In search of the right biaxial strain in the (100) plane: the maximum zone-centre phonon frequency without LO shift of BeCl2 (Ibam)

For BeCl2 (Ibam), I searched for the biaxial strain in the (100) plane that sets its maximum zone-centre phonon frequency without LO shift to 681.59 cm⁻¹, within 1.00 cm⁻¹, using r2SCAN+D3(BJ) in the unnamed code. The settings available to me were limited to -2, -1, 0, +1 and +2 %.

At 0 %, the result is 696.01 cm⁻¹. Too high, but a single run does not show which way the value moves. A second run at -1 % gives 703.45 cm⁻¹. By a straight line through the last two points, the target should lie around +1.9 %. At +2 %, the nearest setting, the result is 681.84 cm⁻¹. This is within the tolerance, so the search is over.